Goal: find the pressure at which the maximum zone-centre phonon frequency without LO shift of NbSn3S8 (P-3m1) reaches 329.8 cm⁻¹, within 0.4 cm⁻¹. Calculations with rVV10 in the unnamed plane-wave code answer this. Possible settings: 0, 0.5, 1 and 2 GPa only.

First run at 0.5 GPa gives 323.6 cm⁻¹. Too low, with no direction known from one run. Second run at 2 GPa: 329.6 cm⁻¹. Target reached within the tolerance after two runs, so no further runs are needed.